## A wanted surface energy among films with (11-20) faces

Task: among 11 films with (11-20) faces, find one with a surface energy of 2.87 J/m², within 0.07 J/m². I compute one candidate at a time, using LDA in GPAW 26.7.0. The mean nearest-neighbour distance of every candidate is already known from earlier calculations. I list them here.

```json
[
  {"candidate": "V2CO(11-20)", "crystal structure": "R-3m", "film": "7.3 Å", "mean nearest-neighbour distance (Å)": 1.950},
  {"candidate": "CsICl2(11-20)", "crystal structure": "R-3m", "film": "12.0 Å", "mean nearest-neighbour distance (Å)": 2.764},
  {"candidate": "CaBe2As2(11-20)", "crystal structure": "P-3m1", "film": "9.5 Å", "mean nearest-neighbour distance (Å)": 2.351},
  {"candidate": "Al2SbAs(11-20)", "crystal structure": "R3m", "film": "14.6 Å", "mean nearest-neighbour distance (Å)": 2.482},
  {"candidate": "Ge3C(11-20)", "crystal structure": "P3m1", "film": "5.4 Å", "mean nearest-neighbour distance (Å)": 2.069},
  {"candidate": "B2SbAs(11-20)", "crystal structure": "R3m", "film": "7.0 Å", "mean nearest-neighbour distance (Å)": 2.064},
  {"candidate": "Cd2TeSe(11-20)", "crystal structure": "P3m1", "film": "4.4 Å", "mean nearest-neighbour distance (Å)": 2.573},
  {"candidate": "Hg2TeSe(11-20)", "crystal structure": "P3m1", "film": "4.4 Å", "mean nearest-neighbour distance (Å)": 2.580},
  {"candidate": "Co2NiGe2(11-20)", "crystal structure": "P3m1", "film": "5.7 Å", "mean nearest-neighbour distance (Å)": 2.317},
  {"candidate": "MgGeO3(11-20)", "crystal structure": "R-3", "film": "7.4 Å", "mean nearest-neighbour distance (Å)": 1.869},
  {"candidate": "TlBiTeSe(11-20)", "crystal structure": "R3m", "film": "4.3 Å", "mean nearest-neighbour distance (Å)": 2.790}
]
```

Previous results for films with (11-20) faces link mean nearest-neighbour distance and surface energy. Those with a larger mean nearest-neighbour distance mostly have a lower surface energy, and I choose on that basis.

CaBe2As2(11-20) comes first. It gives 0.88 J/m².

Below target. The next choice is V2CO(11-20), with a smaller mean nearest-neighbour distance of 1.950 Å, giving 2.87 J/m².

That is the crystal sought. I needed two runs to find it.